At which strain along [111] under uniaxial stress would the uniaxial stress of Fe4Co3Ni (Im-3m) come to -6.605 GPa, within 0.600 GPa? We answered this with PET-OMat-S runs in UPET 0.3.1. The search was limited to the settings for which runs were possible, namely -2, -1, +1 and +2 %.

A first run at -1 % gave -2.980 GPa.

So far the value had been too high. As more stretching needs more tensile stress, the search continued at -2 %, where the result was -6.263 GPa.

This was within the tolerance, and the search ended after two runs.